### Searching crystals of space group P-3m1 for a chosen maximum zone-centre phonon frequency without LO shift

We have 11 crystals of space group P-3m1 and want one whose maximum zone-centre phonon frequency without LO shift is 325.32 cm⁻¹, plus or minus 10.00 cm⁻¹. One candidate at a time, we calculate it with rev-vdW-DF2 in CP2K 2026.2.

What we already know for every candidate is the mean atomic mass, listed here.

```
candidate  mean atomic mass (u)
Ba2Bi2Se5                120.83
GeSb4Te7                 121.07
HfTaN2                    96.86
HfSeS                     96.51
Au2Ge2Te5                130.80
Sr2Bi2Se5                109.78
TaNbN2                    75.47
Nb2SnS6                   55.21
MoSeS                     68.99
CdBi4Te7                 153.46
Ge2Sb2Te5                114.09
```

For crystals of space group P-3m1, the mean atomic mass and the maximum zone-centre phonon frequency without LO shift have mostly moved in opposite directions in earlier results: a higher mean atomic mass, a lower maximum zone-centre phonon frequency without LO shift. That tells us where to look next.

So we try Ba2Bi2Se5 first, and the maximum zone-centre phonon frequency without LO shift is 167.83 cm⁻¹. Since that's too low, we look for a lower mean atomic mass. For HfTaN2 the mean atomic mass is 96.86 u, and the result is 475.60 cm⁻¹. A straight line through the last two results puts the target at a mean atomic mass of about 108.56 u. Of the crystals left, Sr2Bi2Se5 comes nearest with 109.78 u, and it gives 189.30 cm⁻¹. Think of it as an interval on the number line, from 96.86 u to 109.78 u. That's where the mean atomic mass ought to be, given the results and the rule behind the search. Every untried candidate lies outside it. The nearest point we actually reached is Sr2Bi2Se5, at 189.30 cm⁻¹, so the search ends there.